Among 11 films with (11-20) faces, a crystal with an ionisation energy of 6.389 eV (tolerance 0.040 eV) was sought. Each candidate was calculated in turn with HSE06@PBE in GPAW. Before these calculations, all structures were relaxed with PBE.

From earlier calculations, the band gap was available for every candidate:

| candidate | crystal structure | film | band gap (eV) |
|---|---|---|---|
| AlBN2(11-20) | R3m | 5.7 Å | 3.9 |
| MgZnCdO3(11-20) | P3m1 | 10.1 Å | 2.5 |
| CaHCl(11-20) | P6_3/mmc | 3.8 Å | 4.6 |
| Ga3AlN4(11-20) | P3m1 | 6.4 Å | 3.2 |
| CsRbF2(11-20) | R-3m | 6.3 Å | 5.8 |
| ZnHgS2(11-20) | R3m | 6.0 Å | 2.4 |
| BaCO3(11-20) | R3m | 5.4 Å | 5.6 |
| LiAlO2(11-20) | R-3m | 7.1 Å | 4.9 |
| Cd3Hg3Te2Se4(11-20) | – | 7 Å, Se at the surface | 1.3 |
| SiPbC2(11-20) | P6_3mc | 6.8 Å | 0.9 |
| Cd2HgSeS2(11-20) | P3m1 | 8.6 Å | 2.0 |

For films with (11-20) faces, earlier results indicated that the ionisation energy was mostly higher where the band gap was larger. The search made use of this.

1. The search started with ZnHgS2(11-20), which gave 6.590 eV.
2. To bring the value down, a smaller band gap was needed. Cd2HgSeS2(11-20), at 2.0 eV, was calculated and returned 6.386 eV.

This crystal satisfied the criterion, and the search was closed.